### Finding a wanted elastic constant C33 among crystals of space group R-3m

This section searches 15 crystals of space group R-3m for a crystal with an elastic constant C33 of 321.8 GPa, allowing a deviation of 20.0 GPa. Calculations with PET-OMAD-S in UPET are carried out for one candidate after another. Earlier calculations give the mean nearest-neighbour distance of each candidate, as listed in the following table.

| candidate | mean nearest-neighbour distance (Å) |
|---|---|
| Ga2TeS | 2.7121 |
| GaAgO2 | 2.0181 |
| La2PN | 2.7524 |
| SrAs2C | 2.1213 |
| Hf2BC | 2.3297 |
| NbAuN2 | 2.0419 |
| Pb2NCl | 2.7044 |
| BaZn | 3.4607 |
| MgGeO2 | 2.1894 |
| RuWN2 | 2.1429 |
| ScAuO2 | 2.0467 |
| Hf2AlC | 2.4337 |
| NaYS2 | 2.7656 |
| Sc6GaN7 | 2.2102 |
| Zr3Hf2C5 | 2.3175 |

Earlier results for crystals of space group R-3m indicate that the mean nearest-neighbour distance and the elastic constant C33 mostly move in opposite directions. Candidates with a larger mean nearest-neighbour distance are therefore expected to have a lower elastic constant C33. Starting with Hf2AlC, the search obtains an elastic constant C33 of 231.2 GPa. The value falls short of the target. The next choice is Sc6GaN7, which has a smaller mean nearest-neighbour distance of 2.2102 Å, and the calculation gives 403.3 GPa. Drawing a straight line through the two most recent results points to a mean nearest-neighbour distance near 2.3160 Å. Among the crystals left, Zr3Hf2C5, at 2.3175 Å, is nearest, and its result is 391.8 GPa. This is too high, so the next candidate should have a larger mean nearest-neighbour distance: Hf2BC, with 2.3297 Å. It gives 316.3 GPa. This is close enough to the target of 321.8 GPa, and the search among the crystals ends here.